Target: uniaxial stress of LaAlS3 (R-3c) at 1.57 GPa ± 0.30 GPa. Variable: strain along [1-100] under uniaxial stress. Method PET-MAD-S 1.6, program UPET. Runs are available only at -3, -1.5, +1.5 and +3 %.

Initial setting -3 %, result -2.98 GPa. +1.5 % was chosen next because more stretching needs more tensile stress and the value so far is too low. It gives 1.64 GPa. This is within the tolerance around the target of 1.57 GPa, so the search ends here after two runs. By interpolation, 1.57 GPa falls at roughly +1.43 %.